This memo sets out a search for the pressure giving Sn (diamond) a density of 5.643 g/cm³ within 0.010 g/cm³, using PBE+D3(BJ) calculations in CP2K 2026.2. The settings that can be calculated are 0, 0.5, 1, 1.5 and 2 GPa. Values in between cannot be run.

The first run, at 1.5 GPa, gives 5.705 g/cm³. It is known that pressure raises the density. As the present value is too high, the next run uses 1 GPa, which returns 5.638 g/cm³. The result is within tolerance of the target of 5.643 g/cm³, and the search closes here.